For HfTi2CN2 (Immm), the pressure is changed until the lattice parameter c comes to 9.0491 Å, within 0.0080 Å. Method: PET-OMAD-S. Program: UPET. Runs are available only at 0, 4, 8, 12 and 16 GPa.

First run: 0 GPa, giving 9.1748 Å. So far the value is too high. The search moves to 8 GPa because pressure usually shortens the lattice parameters. Result: 9.0904 Å. By a straight line through the last two results, the target lies near 11.9 GPa. So the next run is at 12 GPa. It gives 9.0491 Å. This is within the tolerance. The search ends.

All runs are listed below in the order in which they were made.

| pressure (GPa) | c (Å) |
|---|---|
| 0 | 9.1748 |
| 8 | 9.0904 |
| 12 | 9.0491 |